For AlAs (zinc blende), which share of As replaced by P brings the density to 2.920 g/cm³, give or take 0.070 g/cm³? We find out by running PET-MAD-S 1.6+D3(BJ) in UPET 0.3.1. In this set of calculations, runs are possible at 0, 25, 50, 75 and 100 % and nowhere in between.

We start at 100 % and get 2.378 g/cm³. We started at the edge of the range and landed too low. From here the search can only go one way, so we try 50 %. This gives 3.103 g/cm³. Between 50 % and 100 % lies the answer, so we go to 75 % next. The result is 2.753 g/cm³. No setting works here. The settings 50 % and 75 % are neighbours, and the target 2.920 g/cm³ falls between their results without either being close enough. The best we can do is 75 %, at 2.753 g/cm³. Interpolating linearly, the target would be hit at about 63 %.